### Finding the strain along [001] under uniaxial stress that gives AlAs (zinc blende) a wanted minimum direct gap

For AlAs (zinc blende), we look for the strain along [001] under uniaxial stress that brings the minimum direct gap to 1.926 eV, within 0.020 eV. Each setting is calculated with PBE, using FLEUR. Structural relaxation was done first, with PBEsol, and the calculations here were run on the resulting structures. The calculations are limited to 0, +1.5, +3 and +4.5 %, and no other settings are possible.

We start at 0 % and obtain 1.976 eV. First run: extreme setting, value too high. Only the settings on one side remain, so +1.5 % comes next. Result: 1.899 eV. Result: no setting found. Between 0 % and +1.5 % there is no further setting to try, and the target 1.926 eV lies between their results without either being within the tolerance. Closest: +1.5 %, 1.899 eV. Estimated crossing by a straight line: about +1.0 %.